Calculations with r2SCAN in VASP 6.6.1 were run for HfO2 (P4_2/nmc) to find the share of Hf replaced by Zr giving a mean nearest-neighbour distance of 2.0511 Å, within 0.0002 Å. Runs were limited to 0, 25, 50 and 75 %, and the answer was sought among these settings only.

The first run, at 25 %, gave 2.0516 Å. The value was above the target. Since a single run gave no direction, we tried 75 % next, which gave 2.0639 Å. Because the last step went the wrong way, we ran the calculation at 0 % on the other side and obtained 2.0511 Å. The value fell within the tolerance around the target of 2.0511 Å, which ended the search.

Below, the runs are listed in the order they were made.

```
share replaced (%),mean nearest-neighbour distance (Å)
25,2.0516
75,2.0639
0,2.0511
```